The question for this part of the work was which of 11 crystals of space group P6/mmm reaches an elastic constant C33 of 348.26 GPa, within 20.00 GPa. We answered it with PBEsol calculations in GPAW 26.7.0, one candidate after another. The table below lists the formation energy of the candidates, taken from calculations carried out earlier.

| candidate | formation energy (eV/atom) |
|---|---|
| HfB2 | −1.08 |
| MoB2 | −0.35 |
| LiGa2 | −0.23 |
| LiZn2 | −0.15 |
| VB2 | −0.78 |
| Zn2Cd | 0.11 |
| NbMoB4 | −0.57 |
| SrIn2 | −0.45 |
| YB2 | −0.64 |
| Na2Tl | −0.07 |
| Li2Ag | −0.15 |

Within crystals of space group P6/mmm, earlier results show the formation energy and the elastic constant C33 moving in opposite directions for the most part, with a higher formation energy mostly meaning a lower elastic constant C33, and this informed the order of the search.

For Li2Ag, the first candidate, the elastic constant C33 turned out to be 111.47 GPa. With the value below the target, we moved to YB2, whose formation energy of −0.64 eV/atom is lower, and found 352.83 GPa. The search therefore stopped with this crystal as the one being looked for.